The aim is to find, among 13 crystals that contain iodine, a crystal with an effective electron mass of 0.47 mₑ, accepted within 0.02 mₑ. Each candidate is calculated separately with PBEsol, using the unnamed plane-wave code.

Earlier calculations provide the minimum direct gap for every candidate, as shown in the following table.

| candidate | structure | minimum direct gap (eV) |
|---|---|---|
| KAl4IO6 | P6/mmm | 1.81 |
| Cd2As3I | C2/c | 1.08 |
| Cs2LiSbI6 | Fm-3m | 2.13 |
| CsRbPb2I6 | Pmn2_1 | 2.39 |
| Tl2ICl | Amm2 | 1.60 |
| Ag5PS4I2 | Amm2 | 1.29 |
| KTlPb2I6 | P4/mmm | 1.30 |
| BaI2 | Pnma | 3.15 |
| RbKPb2I6 | P4/mmm | 1.19 |
| LiCuIBr | P3m1 | 1.72 |
| Cs2Pb2I3Br3 | Cmmm | 1.30 |
| BaPIO2 | Cmcm | 1.98 |
| Na2HIO | Pnma | 3.39 |

Among crystals that contain iodine, a larger minimum direct gap has mostly gone with a larger effective electron mass in earlier results. This trend guides the choice of candidates.

Starting with Cd2As3I, the calculated effective electron mass is 0.25 mₑ. The result is below the target. The search therefore moves to a crystal with a larger minimum direct gap, LiCuIBr (1.72 eV), which gives 0.22 mₑ. The value for LiCuIBr went in the wrong direction, despite what the minimum direct gap suggested. The minimum direct gap alone does not fix the result, so the search carries on. To bring the value up, the next candidate should have a larger minimum direct gap. The choice is CsRbPb2I6, at 2.39 eV, which gives 0.48 mₑ. With this result inside the tolerance, the crystal is identified, and the workflow stops after three runs.